**Finding the right biaxial strain in the (001) plane for the band gap of TiS3 (P2_1/m)**

The aim was a band gap of 0.31 eV for TiS3 (P2_1/m), within 0.01 eV, by adjusting the biaxial strain in the (001) plane. All runs were PBE+D3(BJ) calculations in VASP 6.6.1. I should mention that I'm limited to -1.5, 0, +0.75 and +1.5 %, and runs at any other setting aren't possible.

Starting at 0 %, I obtained 0.24 eV. Since the result is below the target and one run says nothing about the direction, I ran a second calculation at +1.5 %, which came to 0.31 eV. That falls within the tolerance, so no further runs were needed.